Calculations with PBE in GPAW are used to search 15 crystals of space group Cc for one whose band gap comes to 2.17 eV, allowing a deviation of 0.10 eV, with one candidate calculated at a time.

The search can draw on the mean atomic mass, known for every candidate and set out in the table below.

| candidate | mean atomic mass (u) |
|---|---|
| ZnPdIr2B2 | 96 |
| ZnSnAsP | 72 |
| GeSe4C | 67 |
| Si2CSO | 23 |
| Al2Se3 | 58 |
| Al2S3 | 30 |
| Mg2ScVO6 | 24 |
| GaSbTe3 | 115 |
| Cs3La3Si2I4 | 115 |
| YMg2VO6 | 28 |
| Pb4TeS3 | 132 |
| Ga2Te2S | 85 |
| SiGe | 50 |
| Li2GeSeS2 | 38 |
| ZnCdHgTe3 | 127 |

Among crystals of space group Cc, a higher mean atomic mass has mostly gone together with a smaller band gap in earlier results, which provides a guide for the search.

Starting with Pb4TeS3, the calculation gives a band gap of 0.53 eV. Since this is too low, a crystal with a lower mean atomic mass is taken next: GeSe4C, with a mean atomic mass of 67 u, which gives 1.20 eV. The result lies below the target, so the next candidate should have a lower mean atomic mass. This is YMg2VO6, whose mean atomic mass is 28 u, and it yields 2.20 eV. With this result, the crystal in question is identified as the one that was sought, after three runs in total.